**BaSrTi2O6 (Amm2): setting the minimum direct gap by biaxial strain in the (001) plane**

Using Quantum ESPRESSO with PBE, we look for the biaxial strain in the (001) plane at which the minimum direct gap of BaSrTi2O6 (Amm2) comes to 2.638 eV, to within 0.050 eV. Sampling is restricted to -3, -1.5, 0, +1.5 and +3 %, with nothing in between.

First run: 0 %, giving 2.249 eV. With the value below target and no direction yet known, a run at +1.5 % follows and yields 2.015 eV. Drawing a straight line through the last two points puts the target near -2.5 %, so -3 % comes next and gives 2.774 eV. A straight line through the last two runs reaches the target at about -2.2 %. The nearest available setting, -1.5 %, gives 2.642 eV. Target reached: -1.5 % gives 2.642 eV, close enough to 2.638 eV, after four runs in all.